**Maximum zone-centre phonon frequency without LO shift of TeSeO6 (R-3) as a function of strain along [0001] under uniaxial stress**

At what strain along [0001] under uniaxial stress does the maximum zone-centre phonon frequency without LO shift of TeSeO6 (R-3) reach 749.2 cm⁻¹, within 1.0 cm⁻¹? Calculations with PBEsol in VASP 6.6.1 answer this. We may pick from -1.2, 0, +1.2 and +2.4 %. No other setting can be run.

Run one is at +2.4 %. It yields 724.6 cm⁻¹. Because the first run sat at the end of the range and came out too low, only one side can be searched. 0 % is tried next. It yields 741.4 cm⁻¹.

Draw a straight line through the last two results. It hits the target at about -1.1 %. We run the nearest setting, -1.2 %, and get 748.9 cm⁻¹. It meets the tolerance. In total the search took three runs.